Among 11 crystals of space group R-3m that contain ruthenium, we look for one with a density of states near the Fermi level of 1.102 states/eV per atom ± 0.040 states/eV per atom. Candidates are calculated one by one with PBE in GPAW 26.7.0. All calculations use structures relaxed earlier with PBEsol. Known beforehand is the mean atomic mass of every candidate:

```json
[
  {"candidate": "CoRu", "mean atomic mass (u)": 80},
  {"candidate": "RuW", "mean atomic mass (u)": 142},
  {"candidate": "TaRu", "mean atomic mass (u)": 141},
  {"candidate": "IrRuSi4", "mean atomic mass (u)": 68},
  {"candidate": "CoRuMo4", "mean atomic mass (u)": 91},
  {"candidate": "NiRuGe4", "mean atomic mass (u)": 75},
  {"candidate": "NiRuSi4", "mean atomic mass (u)": 45},
  {"candidate": "CoRuSi4", "mean atomic mass (u)": 45},
  {"candidate": "CuRu", "mean atomic mass (u)": 82},
  {"candidate": "NbRu", "mean atomic mass (u)": 97},
  {"candidate": "MnRu3", "mean atomic mass (u)": 90}
]
```

Earlier results for crystals of space group R-3m that contain ruthenium show that those with a higher mean atomic mass mostly have a higher density of states near the Fermi level. This guides the choice.

For MnRu3, the first candidate, the density of states near the Fermi level is 1.774 states/eV per atom. Since the value is too high, the next candidate has a lower mean atomic mass: NiRuSi4, with 45 u. Result: 0.344 states/eV per atom. Linear estimate from the last two results: mean atomic mass about 69 u. The nearest remaining candidate, IrRuSi4 at 68 u, gives 0.398 states/eV per atom. Since the value is too low, the next candidate has a higher mean atomic mass: CuRu, with 82 u. Result: 1.122 states/eV per atom. This matches the target of 1.102 states/eV per atom, so this crystal is the one sought. The search ends after four runs.